Searching among crystals of space group Imm2 that contain tellurium for a chosen minimum direct gap

Which of these 8 crystals of space group Imm2 that contain tellurium has a minimum direct gap of 0.547 eV, within 0.070 eV? To find out, we calculate the minimum direct gap candidate by candidate, with mBJ in VASP 6.6.1. The crystal structures used here had been relaxed beforehand with PBEsol. For every candidate the mean atomic mass is known in advance, as listed below.

| candidate | mean atomic mass (u) |
|---|---|
| Pb5Te2Se2S | 148.12 |
| Mg2Zn3Te5 | 88.28 |
| Zn5TeSe3S | 72.35 |
| Zn2HgTe2Se | 110.92 |
| Mg2Hg3Te5 | 128.84 |
| Cd2HgTe2Se | 126.60 |
| MgHg2Te2S | 118.79 |
| CdHg2Te3 | 149.40 |

To choose among the candidates, we use a trend seen in earlier results for crystals of space group Imm2 that contain tellurium: those with a higher mean atomic mass mostly show a smaller minimum direct gap. The first candidate is Zn2HgTe2Se, and its minimum direct gap comes out as 1.285 eV. We are above the target, and a crystal with a higher mean atomic mass comes next: Mg2Hg3Te5, at 128.84 u. Its result is 1.124 eV. Since the value is too high, the next candidate should have a higher mean atomic mass. We take Pb5Te2Se2S, with 148.12 u, which gives 0.778 eV. The result is above the target. We therefore choose a candidate with a higher mean atomic mass, namely CdHg2Te3 at 149.40 u, and obtain 0.564 eV. The result lies within the tolerance, which makes this the crystal sought. No further candidates need to be checked.